Among 16 crystals that contain magnesium, we seek one whose volume per atom equals 10.264 Å³ within 0.900 Å³. The volume per atom is computed with r2SCAN in the unnamed code, for a single candidate per run.

For every candidate, the mean atomic mass is known beforehand. It is given in the following table.

| candidate | mean atomic mass (u) |
|---|---|
| Mg5ZnAl2 (Amm2) | 30.11 |
| Mg2ZnHgS4 (I-42m) | 55.35 |
| Mg3Te2Se (Immm) | 67.85 |
| MgTa2O6 (C2/m) | 53.58 |
| MgCd4O5 (Cm) | 55.39 |
| MgBeGe2As4 (I-4) | 59.78 |
| MgCdTe2 (Pmc2_1) | 97.98 |
| Na2MgC2O6 (R-3) | 17.30 |
| Mg4ZnCd2O7 (Cm) | 35.67 |
| MgNbPt2 (P4/mmm) | 126.84 |
| MgZnTe2 (P-31m) | 86.22 |
| MgGeAs2 (Pna2_1) | 61.69 |
| Mg6AlSn (P-6m2) | 36.44 |
| Li4Mg3Hg (Im-3m) | 37.66 |
| Mg3Zn2S5 (I4/mmm) | 36.40 |
| RbMg2AsSe (I-4m2) | 57.59 |

For crystals that contain magnesium, earlier results indicate that the volume per atom is mostly larger when the mean atomic mass is higher. The next candidate is chosen with this in mind.

For Mg6AlSn, the first candidate, the volume per atom is 21.416 Å³. Since we are above the target, we move to a lower mean atomic mass. Na2MgC2O6, at 17.30 u, gives 10.357 Å³. That meets the target of 10.264 Å³, so the search stops with this crystal.